### Bulk modulus of crystals of space group Cmmm: selection of a candidate

The bulk modulus of 9 crystals of space group Cmmm is calculated one candidate after another with LDA in the unnamed plane-wave code, until one is within 4.0 GPa of 232.6 GPa.

Values of the formation energy from earlier calculations are available for the candidates and are summarised below.

```
candidate  formation energy (eV/atom)
TiTaSi2                        −0.454
WMoSi4                         −0.517
Al2CoCu                        −0.308
ZrGe3O8                        −2.367
WMoO4                          −2.281
Al3Fe5                         −0.341
TiIrO4                         −2.219
WSiGe                          −0.211
ZrNb3O8                        −3.050
```

Among crystals of space group Cmmm, a higher formation energy has mostly gone together with a lower bulk modulus in earlier results, and the choice was made accordingly. The first calculation is for Al3Fe5 and gives 227.5 GPa. The value is below the target, and TiTaSi2, with a lower formation energy of −0.454 eV/atom, is tried next. It gives 170.1 GPa. The result for TiTaSi2 moved away from the target, against the rule of thumb. The formation energy therefore does not determine the result alone. Because the result is too low, TiIrO4 is calculated next, as its formation energy of −2.219 eV/atom is lower. It gives 281.2 GPa. Because the result is too high, WMoSi4 is calculated next, as its formation energy of −0.517 eV/atom is higher. It gives 232.8 GPa. With this result the search is complete: this crystal is the one required.